Using PBEsol in GPAW 26.7.0, I searched for the biaxial strain in its plane at which GeSnSe4 (single layer) has a band gap of 0.221 eV, to within 0.009 eV. The available runs cover -1.2, 0, +1.2 and +2.4 % and nothing in between.

Starting at +1.2 %, I obtain 0.289 eV. Since the result is too high and one point gives no direction, I add a run at −1.2 %. It gives 0.159 eV.

By a linear estimate from the last two runs, the target lies near −0.1 %. I run the closest available setting, 0 %, and get 0.227 eV. This result meets the target within the tolerance, and three runs were enough.

For reference, here are all the runs from this entry, in the order they were made.

| strain (%) | band gap (eV) |
|---|---|
| 1.2 | 0.289 |
| −1.2 | 0.159 |
| 0 | 0.227 |